To find which of 11 crystals of space group P3m1 comes within 2.0 μΩ cm of a phonon-limited resistivity at 300 K of 19.3 μΩ cm, I ran PBEsol in the unnamed code for one candidate at a time.

Earlier calculations already give the Fermi velocity of every candidate. They are listed below.

| candidate | mean Fermi velocity (×10⁵ m/s) |
|---|---|
| HfMoCN | 3.59 |
| NbAlC2 | 3.95 |
| InAuPdSb | 8.46 |
| InAgAu2 | 10.32 |
| WMoSiC | 4.47 |
| NiCuRu | 3.08 |
| Cu2AgIr | 4.91 |
| VMoSiC | 2.52 |
| RhRu | 4.75 |
| NbAlPC | 5.35 |
| InAgAuSn | 10.58 |

The choice of candidates rests on earlier results for crystals of space group P3m1: those with a higher Fermi velocity mostly have a lower phonon-limited resistivity at 300 K.

Cu2AgIr comes first. The calculation gives 10.1 μΩ cm. The result is below the target, so I took HfMoCN, with a lower Fermi velocity of 3.59 ×10⁵ m/s. It gives 39.1 μΩ cm. The linear estimate from the last two results is a Fermi velocity of about 4.49 ×10⁵ m/s. The closest remaining candidate is WMoSiC, at 4.47 ×10⁵ m/s, giving 20.3 μΩ cm. This is the crystal in question. The search is finished after three runs.